Which strain along [100] under uniaxial stress brings the mean nearest-neighbour distance of Co2Ni5 (Immm) to 2.4167 Å, within 0.0010 Å, was established by successive PBEsol calculations with VASP. Calculations are available only at -1, 0, +1 and +2 %, so the search is confined to these settings.

The value obtained at 0 %, the starting point, is 2.4333 Å.

Because stretching a crystal usually moves its atoms apart, a result that is too high points to the side of the range where -1 % lies, and the run at that setting gave 2.4164 Å.

With 2.4164 Å at -1 %, the value agrees with the target of 2.4167 Å, which completes the search.